The aim here is to find the strain along [010] under uniaxial stress that gives GeSnO4 (Cmmm) a volume per atom of 11.24 Å³, within 0.03 Å³. I ran the calculations with SevenNet-l3i5 in SevenNet. The settings are limited to -3, -1.5, 0, +1.5 and +3 %, so any run has to use one of them.

I started at -3 %, which gave 10.89 Å³. The current value is too low. Stretching a crystal usually gives it more volume, so I chose -1.5 % as the next setting. It gave 11.02 Å³.

A straight line through the last two runs reaches the target at about +1.0 %. The nearest setting available is +1.5 %, and it gave 11.30 Å³. The target is enclosed by the results at -1.5 % and +1.5 %, so the next run was at 0 %. That gave 11.15 Å³. No setting met the tolerance. The target of 11.24 Å³ lies between the results for 0 % and +1.5 %, which are neighbouring settings, but neither result is close enough. The closer of the two is +1.5 %, at 11.30 Å³. A straight line between the two results reaches the target at about +0.9 %.